Finding the pressure that gives YOF (R-3m) the wanted minimum direct gap

For YOF (R-3m), the task is to tune the pressure until the minimum direct gap is 5.079 eV to within 0.006 eV. The calculations were done with PBE in CP2K. The calculations can only be done at 0, 2.5, 5 and 10 GPa. Any answer has to come from that set.

The first run, at 0 GPa, gives 4.966 eV. That first value was too low, and because it came from the setting at the edge of the range, there's just one direction left to try. 5 GPa came next and gave 5.027 eV.

A straight-line fit to the last two runs points to about 9.3 GPa. The nearest setting is 10 GPa, with a result of 5.080 eV. That sits within the tolerance of the target, so no further runs are needed. Total: three runs.